## Tuning the effective hole mass of InAlN2 (Pna2_1) through the strain along [010] under uniaxial stress

This search looks for the strain along [010] under uniaxial stress that gives InAlN2 (Pna2_1) an effective hole mass of 0.516 mₑ, within 0.004 mₑ. Each run is a calculation with LDA in SIESTA 5.4.2. These calculations start from structures relaxed with r2SCAN. The calculations could be run only at -1, 0, +1 and +2 %.

We start at 0 %. The result is 0.529 mₑ. So far the value is too high. To learn which way to move, we also run at -1 %. That gives 0.664 mₑ. The value got worse, not better. We turn around and run at +2 %. It gives 0.507 mₑ. Between 0 % and +2 %, the value crosses the target. The next step is +1 %, within that interval. It returns 0.517 mₑ. At +1 %, the result is 0.517 mₑ. That meets the target of 0.516 mₑ. The search took four runs. Interpolating between the calculated points gives about +1.10 % for exactly 0.516 mₑ.